We have 9 crystals of space group Imm2 that contain phosphorus and want the one whose band gap is 1.0 eV, give or take 0.1 eV. Using PBE+D3 in GPAW, we compute the band gap candidate by candidate. The geometries come from an earlier relaxation with PBEsol. We start from the known mean atomic mass of each candidate:

| candidate | mean atomic mass (u) |
|---|---|
| AlGa2P3 | 43.2 |
| Al5As4P | 46.6 |
| Al2GaP3 | 36.1 |
| Ga3AsP2 | 57.7 |
| Al5Sb4P | 65.3 |
| Al2InP3 | 43.6 |
| Ga3As2P | 65.0 |
| In3AsP2 | 80.2 |
| Al3AsP2 | 36.3 |

We can use a trend from earlier results. For crystals of space group Imm2 that contain phosphorus, the band gap is mostly smaller where the mean atomic mass is higher.

1. The first candidate is Al5As4P, and its band gap comes out as 1.4 eV.
2. Too high, so we move to a higher mean atomic mass and try Ga3AsP2 (57.7 u), which gives 1.4 eV.
3. Since the result is above the target, we pick Al5Sb4P, with a higher mean atomic mass of 65.3 u. Result: 0.7 eV.
4. Going by a straight line through the last two points, a mean atomic mass of about 62.0 u should hit the target. The nearest candidate left is Ga3As2P (65.0 u), giving 1.0 eV.

So this is the crystal we wanted, and the search ends here.